# Dependence of the minimum direct gap of LaAl2BiO6 (P4_2/mcm) on the pressure

At what pressure does the minimum direct gap of LaAl2BiO6 (P4_2/mcm) come to 3.63 eV, within 0.01 eV? To find out, calculations were run with r2SCAN in the unnamed code. Calculations are available only at the settings 0, 4, 8, 12 and 16 GPa.

The search begins at 0 GPa, where the result is 3.50 eV. The result of the first run, made at an end of the range, is too low. Only settings on one side are left, and 8 GPa comes next, giving 3.63 eV. With 3.63 eV at 8 GPa, the target of 3.63 eV is reached, and the search is complete after two runs.